Strain along [110] under uniaxial stress and the volume per atom of FeCoNi5Pt (P4/mmm)

For FeCoNi5Pt (P4/mmm), the question was at which strain along [110] under uniaxial stress its volume per atom would equal 11.616 Å³, within 0.010 Å³. It was answered with PET-OMat-S calculations run in UPET. Only -2.4, -1.2, 0, +1.2 and +2.4 % were available as settings for the runs.

At 0 %, the first result was 11.583 Å³.

The last value was too low. The next setting, +2.4 %, was taken from the side indicated by the fact that stretching a crystal usually gives it more volume, and the run gave 11.700 Å³.

A straight line through the last two runs reached the target at about +0.7 %. The nearest available setting was +1.2 %, which gave 11.644 Å³.

The search closed with no setting inside the tolerance. The results for 0 % and +1.2 %, two neighbouring settings, lay on either side of 11.616 Å³. Of these, +1.2 % was closer, giving 11.644 Å³. A linear estimate put the target at roughly +0.6 %.

The table below lists all runs described above, in the order in which they were made.

| strain (%) | volume per atom (Å³) |
|---|---|
| 0 | 11.583 |
| 2.4 | 11.700 |
| 1.2 | 11.644 |